Among 15 crystals of four elements, we look for one whose mean nearest-neighbour distance equals 2.89 Å within 0.03 Å. UPET 0.3.1 calculates the mean nearest-neighbour distance at the PET-MAD-S 1.6 level for one candidate at a time.

Below, the table shows the mean atomic mass already available for all candidates.

```
candidate    structure  mean atomic mass (u)
Sc2GeTe2S2        Imm2                    69
Zn3HgTe2Se2       P3m1                   101
Cu2HgSbS4        I-42m                    72
KLiPbN2          P-4m2                    56
AlGa3In2As6         C2                    76
CoNiRuGe6         P3m1                    73
BaRh2AsP          I4mm                    90
YScAl2N4           R3m                    30
ScZn2Te3F        P-6m2                    83
CsInTeSe          Pmm2                   114
YGaIn2O6            R3                    48
Zn2Sn2AsP3          C2                    67
Hf2Nb3CN4           Cm                    70
AlGaInN3            Cm                    42
Li12Au4SO11       Amm2                    39
```

Earlier results for crystals of four elements show that a higher mean atomic mass mostly goes with a larger mean nearest-neighbour distance. This guides the choice of the next candidate. The first candidate is Hf2Nb3CN4, with a mean nearest-neighbour distance of 2.19 Å. Too low. The next choice is CsInTeSe, with a higher mean atomic mass of 114 u, and it returns 2.89 Å. This crystal meets the target of 2.89 Å, so the search ends after two runs.